Finding the pressure at which Ta2Pb2O7 (Fd-3m) reaches a target minimum direct gap

Target: a minimum direct gap of 1.812 eV for Ta2Pb2O7 (Fd-3m), within 0.005 eV. Setting to vary: pressure. Each value is calculated with r2SCAN in VASP. Before these calculations, the structures had been relaxed with PBE. The available settings are 0, 3, 6 and 12 GPa. No other values can be run.

At 12 GPa, the first run gives 1.760 eV. As the first run was made at an end of the range and fell short, there is just one direction left to explore. Trying 3 GPa gives 1.843 eV. Draw a straight line through the last two points. It hits the target near 6.4 GPa. The next run is at 6 GPa and gives 1.815 eV. The tolerance is met, and no further run is needed.